It was to be found at which strain along [111] under uniaxial stress the volume per atom of KNbO3 (cubic perovskite) comes to 12.67 Å³, within 0.01 Å³. For this, calculations were run with PBEsol in VASP 6.6.1. Runs can only be carried out at the following settings: -1.2, 0, +1.2 and +2.4 %.

A first run was made at +2.4 % and gave 12.80 Å³.
So far the value is too high. The next setting, +1.2 %, was picked on the side indicated by the fact that stretching a crystal usually gives it more volume, and it gave 12.73 Å³.
A straight line through the last two runs reaches the target at about +0.2 %. The nearest available setting, 0 %, was run next and gave 12.67 Å³.
With this result the target of 12.67 Å³ is reached within the tolerance, and the search was ended after three runs.